## Crystals that contain magnesium screened for a target effective electron mass

Calculations with optB88-vdW in CP2K are used to identify which of 13 crystals that contain magnesium has an effective electron mass of 0.32 mₑ, to within 0.02 mₑ. They are done one candidate at a time. The minimum direct gap of each candidate is known from earlier calculations and is listed in the following table.

| candidate | minimum direct gap (eV) |
|---|---|
| MgBrF (P6_3/mmc) | 3.54 |
| Mg4As2Se (P-6m2) | 0.39 |
| Mg5ZnO6 (P-6m2) | 2.69 |
| MgZnSe2 (R3m) | 1.39 |
| MgPbS2 (R3m) | 1.66 |
| NaLiMg2F6 (Amm2) | 6.83 |
| MgZnSe2 (P-4m2) | 1.57 |
| Mg5ZnO6 (Cmmm) | 3.64 |
| MgZn3Te4 (P3m1) | 1.08 |
| MgGaInO4 (R3m) | 1.97 |
| Mg4ZrN4 (P-43m) | 2.72 |
| Mg3ZnSi4N8 (P1) | 4.12 |
| MgCN2 (R-3m) | 4.62 |

Since earlier results for crystals that contain magnesium show that a larger minimum direct gap mostly comes with a larger effective electron mass, the candidates are chosen with this in mind.

The first candidate is Mg3ZnSi4N8, and its effective electron mass comes out as 0.35 mₑ.

The result exceeds the target. The next candidate therefore has a smaller minimum direct gap: MgBrF (3.54 eV), which gives 0.38 mₑ.

The result for MgBrF moved away from the target, against the rule of thumb, so the minimum direct gap is not all that counts. The search continues. Since the value lies above the target, Mg4ZrN4 follows, with its smaller minimum direct gap of 2.72 eV. It yields 0.36 mₑ.

A straight line through the last two results puts the target at a minimum direct gap of about 1.08 eV. Of the remaining candidates, MgZn3Te4 comes nearest (1.08 eV), and it gives 0.09 mₑ.

From the last two results, a linear estimate places the target near a minimum direct gap of 2.48 eV. Mg5ZnO6 (P-6m2), with 2.69 eV, is the nearest candidate left and gives 0.34 mₑ.

With this value the target of 0.32 mₑ is met within the tolerance, and this crystal is taken as the one sought.